**Finding the pressure that gives Si7Ge (Cmm2) the wanted lattice parameter c**

The target is a lattice parameter c of 9.3886 Å for Si7Ge (Cmm2), within 0.0090 Å, and the setting to be found is the pressure. All runs use PBE in GPAW 26.7.0. Only the settings 0, 1.5, 3 and 4.5 GPa can be used for the calculations.

We start at 0 GPa, which gives 9.5589 Å.
With the result too high, the choice of the next setting follows from the fact that pressure usually shortens the lattice parameters. Running 1.5 GPa gives 9.4968 Å.
The straight line through the last two points crosses the target at about 4.1 GPa. Running at 4.5 GPa, the closest available setting, gives 9.3861 Å.
That result is close enough to 9.3886 Å, and the search stops.